Selection of a crystal by formation energy from crystals of space group Imm2

We sought, among 13 crystals of space group Imm2, a crystal with a formation energy of -1.2678 eV/atom to within 0.0500 eV/atom. Candidates were calculated one after another with PET-MAD-S 1.6 using UPET 0.3.1. The known values of the mean atomic mass for the candidates are given in the following table.

| candidate | mean atomic mass (u) |
|---|---|
| Cd2SnTeSe2 | 104.8 |
| Hf2Mo3SiCN3 | 72.7 |
| ZnCd4Se5 | 91.0 |
| GaIn4P5 | 68.4 |
| PtRu3 | 124.6 |
| SnPb4Te2SeS2 | 134.6 |
| Cd4HgTe4Se | 124.0 |
| Al4GaP4N | 31.6 |
| ZnHg2Te2Se | 133.5 |
| Zn2CdSeS2 | 64.4 |
| ReMoTe2S2 | 100.2 |
| Zr3HfTiN5 | 57.0 |
| Zr2SeS | 73.4 |

Earlier results for crystals of space group Imm2 show that those with a higher mean atomic mass mostly have a higher formation energy. This trend was used to guide the choice among the candidates. The search started with Zr2SeS, whose formation energy comes out as -1.7144 eV/atom. As the result falls short of the target, we turned to a crystal with a higher mean atomic mass, namely Cd2SnTeSe2 (104.8 u), which yields -0.4898 eV/atom. Fitting a straight line to the last two points, the target corresponds to a mean atomic mass near 84.9 u. ZnCd4Se5, at 91.0 u, is the nearest candidate left and yields -0.7790 eV/atom. With the target set at -1.2678 eV/atom, the search did not yield a matching crystal. The rule applied throughout, together with the results obtained, constrains the mean atomic mass of the wanted crystal to lie between 73.4 u and 91.0 u. None of the candidates not yet examined falls in this window, and the best approximation remains Zr2SeS, with -1.7144 eV/atom.